Goal: find the strain along [100] under uniaxial stress at which B3PN2 (Imm2) has a minimum direct gap of 0.93 eV within 0.02 eV, using r2SCAN calculations in VASP 6.6.1. At settings other than -1.6, -0.8, 0, +0.8 and +1.6 %, no runs can be done.

At 0 %, the first run gives 1.03 eV. That is too high, and one run does not show which way to go, so a second run follows at +0.8 %. It gives 1.13 eV. Following a straight line through the last two runs leads to about -0.80 %. At -0.8 %, nearest to that, the result is 0.92 eV. The target of 0.93 eV is met within the tolerance, and the search is complete after three runs.